Which of 10 rubidium-doped crystals has a change in volume per atom of 1.28 %, within 0.10 %? The change in volume per atom is calculated for one candidate at a time with r2SCAN in VASP.

The candidates and their distances to the site's neighbours from earlier calculations are listed in the table.

```
candidate  crystal structure                      defect  mean distance to neighbours (Å)
CsCl               rock salt  Rb-doped, cell of 32 atoms                             3.40
KMgH3       cubic perovskite  Rb-doped, cell of 40 atoms                             2.86
KMgF3       cubic perovskite  Rb-doped, cell of 35 atoms                             2.84
K3NbO8                 I-42m  Rb-doped, cell of 48 atoms                             2.81
CsHg2            cubic Laves  Rb-doped, cell of 24 atoms                             3.92
K2MoO4                  C2/m  Rb-doped, cell of 28 atoms                             2.89
SrAu2O4               I4_1/a  Rb-doped, cell of 28 atoms                             2.80
KAu4Sn2               I4/mcm  Rb-doped, cell of 28 atoms                             3.55
KCuH3                 I4/mcm  Rb-doped, cell of 40 atoms                             2.89
BaRh2            cubic Laves  Rb-doped, cell of 24 atoms                             3.33
```

Earlier results on rubidium-doped crystals give a trend. Where the distance to the site's neighbours is larger, the change in volume per atom is mostly smaller. The choice of candidate follows it.

The first calculation, for Rb-doped KMgF3, gives 0.90 %.

Since this falls short of the target, the search moves to a smaller distance to the site's neighbours. Rb-doped SrAu2O4 has 2.80 Å and gives 2.91 %.

The value is too high. So the next pick is Rb-doped K3NbO8, whose distance to the site's neighbours is larger, at 2.81 Å. It gives 1.33 %.

This crystal matches the target. The search ends after three runs.